### Selecting from films with (10-10) faces that contain tellurium by their work functions

The target is a work function of 4.663 eV, with a tolerance of 0.040 eV, and the candidates are 13 films with (10-10) faces that contain tellurium. Their work function is calculated one by one with PBEsol in Quantum ESPRESSO.

The mean nearest-neighbour distance of each candidate, known from earlier calculations, is listed in the table below.

| candidate | crystal structure | film | mean nearest-neighbour distance (Å) |
|---|---|---|---|
| CrTe(10-10) | NiAs type | 7.0 Å | 2.7676 |
| Ni3Te4I2(10-10) | – | 10 Å, I at the surface | 2.5490 |
| PdTe(10-10) | NiAs type | 3.6 Å | 2.6991 |
| HgTe(10-10) | P3_221 | 9.1 Å | 2.7696 |
| NiTe(10-10) | NiAs type | 10.3 Å | 2.5765 |
| Ni3Te4Cl2(10-10) | – | 10 Å, Cl at the surface | 2.4614 |
| MnFeTe2(10-10) | P-3m1 | 3.5 Å | 2.6236 |
| Cr3Te2S(10-10) | – | 10 Å, S at the surface | 2.6701 |
| Pd3Te4S2(10-10) | – | 10 Å, S at the surface | 2.5535 |
| MnPdTe2(10-10) | P-3m1 | 7.1 Å | 2.7223 |
| Ni3P2Te4(10-10) | – | 10 Å, P at the surface | 2.3842 |
| PdTe2(10-10) | – | 10 Å, Te at the surface | 2.6511 |
| Pd3Te4Se2(10-10) | – | 10 Å, Se at the surface | 2.6034 |

For films with (10-10) faces that contain tellurium, it is known from earlier results that the mean nearest-neighbour distance and the work function mostly move in opposite directions: those with a larger mean nearest-neighbour distance tend to have a smaller work function. This served as a guide in choosing.

As a starting point, HgTe(10-10) is calculated, giving a work function of 4.476 eV. The value falls short of the target, and the search therefore moves to a smaller mean nearest-neighbour distance. For PdTe(10-10), with a mean nearest-neighbour distance of 2.6991 Å, the result is 4.703 eV. At 4.703 eV, PdTe(10-10) falls within the tolerance, and it is taken as the answer. In all, two runs were needed.